### Adjusting biaxial strain in the (001) plane to reach a chosen band gap in Na2S (antifluorite)

The task was to determine at which biaxial strain in the (001) plane Na2S (antifluorite) has a band gap of 2.19 eV to within 0.01 eV. I answered it with LDA runs in Elk. All structures used here had first been relaxed with PBE. Calculations can be carried out at -0.5, 0, +0.5 and +1 % and at no other setting.

Starting point: -0.5 %, result 2.24 eV. Because the first result was too high at the extreme setting, only one side of the range is left to search. I took +0.5 % next and obtained 2.19 eV. The result lies within the tolerance of the target, so no further runs are needed.